Which of the 11 crystals of four elements has a minimum direct gap of 0.60 eV, to within 0.08 eV? Calculations with WC in GPAW answer this, taking one candidate at a time. Structures: relaxed with PBE prior to these calculations. For every candidate the mean atomic mass is available in advance:

<table>
<tr><th>candidate</th><th>mean atomic mass (u)</th></tr>
<tr><td>Al2WSnO8 (Cm)</td><td>40</td></tr>
<tr><td>KLiNb2O6 (R32)</td><td>33</td></tr>
<tr><td>Y2ScAlN4 (Pmm2)</td><td>38</td></tr>
<tr><td>NaLiAs2F12 (R-3m)</td><td>25</td></tr>
<tr><td>AlGaBP3 (C222_1)</td><td>33</td></tr>
<tr><td>Al2InSbAs2 (Imm2)</td><td>73</td></tr>
<tr><td>ZnCd2Se2S (Imm2)</td><td>80</td></tr>
<tr><td>HfIn2GeO7 (Cm)</td><td>54</td></tr>
<tr><td>BaCdSn2O6 (R3)</td><td>58</td></tr>
<tr><td>ZrHfGe2O8 (Pm)</td><td>45</td></tr>
<tr><td>AlGaSbP (I2_12_12_1)</td><td>62</td></tr>
</table>

In earlier results for crystals of four elements, the minimum direct gap mostly falls as the mean atomic mass rises: a higher mean atomic mass goes with a smaller minimum direct gap. The candidates are chosen accordingly. NaLiAs2F12 is calculated first. Its minimum direct gap is 4.84 eV. Since the value lies above the target, ZnCd2Se2S is chosen for its higher mean atomic mass of 80 u. It yields 0.56 eV. This is the crystal sought. The search is complete after two runs.